In-plane stress of EuBi2BrO4 (P4/mmm) as a function of biaxial strain in the (001) plane

At which biaxial strain in the (001) plane does the in-plane stress of EuBi2BrO4 (P4/mmm) come to -5.116 GPa? The answer is found by calculations with PBE in VASP 6.6.1. A deviation of up to 0.500 GPa is accepted. Calculations are restricted to the settings -2.4, -1.2, +1.2 and +2.4 %.

A first calculation is made at +2.4 %. It returns 4.428 GPa. The current value is too high. It is known that more stretching needs more tensile stress. The search therefore moves to -1.2 %, which gives -2.470 GPa. Fitting a straight line to the last two runs gives an estimate of -2.6 %. The run is made at -2.4 %, the nearest available setting. The result is -5.115 GPa. The result matches the target of -5.116 GPa within the tolerance. No further runs are needed.

The following table summarizes every run. Rows follow the order in which the runs were made.

```
strain (%)  in-plane stress (GPa)
2.4                         4.428
-1.2                       -2.470
-2.4                       -5.115
```